## Looking through crystals of space group Imm2 that contain nitrogen for a target value of Debye temperature

Target: a Debye temperature of 700.4 K, within 10.0 K, for one of 11 crystals of space group Imm2 that contain nitrogen. Calculations are done one at a time with MACE-MPA-0 in MACE.

From previous calculations, the volume per atom of each candidate is listed below.

```
candidate    volume per atom (Å³)
Ti3MoN2                    12.545
ScAlGaN3                    9.986
Hf3MoN2                    14.777
Hf2Ti3C2N3                 10.741
ZrHfTi2NbN5                10.917
Cr3MoN2                    10.291
TiTaN2                     10.344
B3PN2                       8.078
Zr3MoN2                    15.269
Hf3Sn3N8                   13.350
ZrTiVN3                    10.273
```

Choice of candidate uses a trend from earlier results: among crystals of space group Imm2 that contain nitrogen, those with a larger volume per atom mostly have a lower Debye temperature.

First candidate: TiTaN2, with a Debye temperature of 578.4 K. To bring the value up, B3PN2 is chosen (volume per atom 8.078 Å³, smaller). Result: 970.9 K. On a linear estimate, the required volume per atom is about 9.640 Å³. The nearest remaining crystal, ScAlGaN3 with 9.986 Å³, gives 705.0 K. Match found. The search ends with this crystal.